We searched for the biaxial strain in the (0001) plane that gave YAlO3 (R32) a volume per atom of 11.60 Å³, within 0.02 Å³. The calculations used r2SCAN in GPAW. Runs were possible only at -2, -1, 0, +1 and +2 %.

First we tried 0 %. That gave 11.38 Å³. The current value was too low. The next step followed from the fact that stretching a crystal usually gives it more volume. We chose +1 %. It gave 11.49 Å³. A linear estimate put the target at about +2.0 %. The next run used +2 %, the nearest setting. Result: 11.61 Å³. The target was 11.60 Å³, and this result fell within the tolerance. The search ended.